### Which thickness of a hydrogen-capped film with (110) faces brings SiGe (zinc blende) to the set band gap

This search looks for the thickness of a hydrogen-capped film with (110) faces that brings the band gap of SiGe (zinc blende) to 0.872 eV, within 0.040 eV, using PBE in VASP. Relaxation was done separately, with PBEsol, ahead of these calculations. We can run at 3.9, 7.8, 11.7 and 15.7 Å, nothing in between.

A first calculation at 11.7 Å yields 0.968 eV.
Too high, with no direction known from one run. Second run at 3.9 Å: 2.161 eV.
The last change moved away from the target, so 15.7 Å, on the other side, is next and gives 0.857 eV.
This is within the tolerance, so the search ends.